## HgS (zinc blende): adjusting share of Hg replaced by Pb to reach a wanted volume per atom

The question is at which share of Hg replaced by Pb the volume per atom of HgS (zinc blende) reaches 35.931 Å³, to within 0.500 Å³. We answer it by calculation with HSE06 in the unnamed code. We should keep in mind that runs can only be made at the following settings: 0, 25, 50, 75 and 100 %.

The first run, at 50 %, gives 30.632 Å³. That is too low, and from one run we cannot tell which way to go. So we try 100 % as well, which gives 36.080 Å³.

The result is close enough to the target of 35.931 Å³, and no further runs are needed. If we interpolate between the runs, the value of exactly 35.931 Å³ falls near 98.6 %.